I need the share of Cd replaced by Zn at which Cd4Te2SeS (Pmm2) has a Poisson's ratio of 0.319, with a tolerance of 0.002. To find it I ran MACE-MPA-0 calculations in MACE at several settings. The settings open to me are 0, 25, 50, 75 and 100 %. Nothing in between can be run.

My first setting was 25 %, which gives 0.339.

That is too high, and one run does not tell me which direction to go, so I tried 75 % next. It gives 0.319.

The result is within tolerance of the target, so no further runs are needed. Total: two runs.